For Ti2N2O (Cmc2_1), the question was at which biaxial strain in the (100) plane its band gap would equal 2.492 eV, within 0.007 eV. It was answered with r2SCAN calculations run in GPAW. The calculations could be set up only at the following settings: -3, -2, -1 and 0 %.

The starting point was 0 %, where the value came out as 2.441 eV. Because the first run had already used an extreme setting and its value was too low, the search could only move in one direction. The next run used -2 %, which gave 2.515 eV. The straight line through the two latest points met the target at about -1.4 %. At -1 %, the nearest available setting, the result was 2.479 eV. Between the adjacent settings -2 % and -1 %, the result passed through 2.492 eV without either value landing within the tolerance. The recorded best was -1 %, with 2.479 eV. On a straight line between the two results, the target would be reached at about -1.4 %.